The task is to find, among 11 crystals that contain lanthanum, a crystal with a Young's modulus of 283.6 GPa, within 9.0 GPa. Candidates are calculated one after another with LDA in VASP 6.6.1.

The table below lists the volume per atom of every candidate, taken from earlier calculations.

```
candidate           volume per atom (Å³)
La2ScAlO6 (P4/mmm)                 11.64
LaSn3 (Cu3Au type)                 25.93
La3Y (Cu3Au type)                  31.82
LaSc3B (Pm-3m)                     21.34
La2YAlO6 (R-3)                     12.55
BaLaFe2O6 (Fm-3m)                  11.12
LaCuO2 (R-3m)                      17.27
LaTe (rock salt)                   32.02
LaS (rock salt)                    24.02
LaSc3 (Cu3Au type)                 24.95
LaH2 (fluorite)                    14.32
```

Earlier results for crystals that contain lanthanum show that those with a larger volume per atom mostly have a lower Young's modulus. This guides the choice of the next candidate.

The calculation for LaTe, the first candidate, yields 65.4 GPa.

Since the value lies below the target, La2YAlO6 follows, with its smaller volume per atom of 12.55 Å³. It yields 128.8 GPa.

The value is below the target, which points to a smaller volume per atom. Accordingly, BaLaFe2O6 (volume per atom 11.12 Å³) is calculated and gives 281.2 GPa.

This agrees with the target of 283.6 GPa within the tolerance, which identifies the crystal sought after three runs.